The question: at which biaxial strain in the (001) plane does the mean nearest-neighbour distance of Si2GeN4 (Imma) reach 1.8540 Å, within 0.0006 Å? Calculations with GFN1-xTB in tblite answer it. Only the settings -0.8, 0, +0.8 and +1.6 % are open to us.

We begin at 0 %. The result is 1.8508 Å. So far the value is too low. We know that stretching a crystal usually moves its atoms apart. The search therefore moves to +1.6 %. The result is 1.8566 Å. Draw a straight line through the last two results. It meets the target near +0.88 %. We run the nearest setting, +0.8 %, and get 1.8543 Å. That result is close enough to the target of 1.8540 Å. The search stops here.